This entry determines the share of N replaced by C at which the lattice parameter c of Sc2AlN3 (P2/m) reaches 7.4918 Å, within 0.0030 Å, using LDA calculations in CP2K. Calculations are available only at the following settings: 0, 4.17, 8.33 and 16.67 %.

Starting at 0 % yields 7.4678 Å. Too low a value at the very first setting, which lies at one end of the range, leaves settings on one side only. Of these, 4.17 % is tried next and gives 7.4688 Å. Moving further in the same direction, to 8.33 %, gives 7.4930 Å. The search is complete after three runs, since the result lies within the tolerance. An exact value of 7.4918 Å corresponds, by interpolation, to about 8.12 %.